At what biaxial strain in the (0001) plane does the in-plane stress of Te (P3_121) come to 1.140 GPa, give or take 0.100 GPa? This search answers the question with LDA calculations run in VASP. Runs are available at -3, -1.5, +1.5 and +3 % and at no other settings.

The search opens with a run at -3 %, which gives -1.642 GPa.
The value obtained so far is too low. Since more stretching needs more tensile stress, the next run uses +1.5 %, which gives 0.619 GPa.
From the last two results, a linear estimate places the target at roughly +2.5 %. The run at +3 %, the nearest available setting, yields 1.134 GPa.
This is within the tolerance, so the search is complete.